Finding the share of Ge replaced by Si that gives Ge3N4 (I-43d) the wanted density

Using PET-OMat-S+D3(BJ) in UPET, we look for the share of Ge replaced by Si at which the density of Ge3N4 (I-43d) equals 3.95 g/cm³ to within 0.10 g/cm³. Keep in mind that calculations are available only at 0, 16.7, 50, 83.3 and 100 %, so the answer has to be one of these settings.

A first run at 50 % gives 4.69 g/cm³.

This is too high, and one run does not tell us which way to go. A second run at 16.7 % gives 5.38 g/cm³.

From the last two runs, a linear estimate gives roughly 86 %. The closest available choice is 83.3 %, where we find 3.90 g/cm³.

That is close enough to the target of 3.95 g/cm³, and the search ends after three runs.